The pressure that gives AlGaIn2O6 (R3) a chosen change in volume per atom

The question here is at which pressure the change in volume per atom of AlGaIn2O6 (R3) reaches −4.0 %, within 0.3 %. It is answered with MACE-MPA-0 calculations in MACE 0.3.16. Calculations for this entry are available only at 3, 6, 9 and 12 GPa.

Starting at 12 GPa, the calculation gives −6.3 %. The opening run sat at the end of the available range and fell short of the target. Only one direction is left to try, so 6 GPa follows, with a result of −3.4 %. Since the target falls between the values found at 6 GPa and at 12 GPa, 9 GPa is tried next. It gives −4.9 %. This search does not end in a match. The results for the neighbouring settings 6 GPa and 9 GPa lie on either side of the target of −4.0 %, each outside the tolerance. The nearer is 6 GPa at −3.4 %. By linear interpolation, the target corresponds to about 7.2 GPa.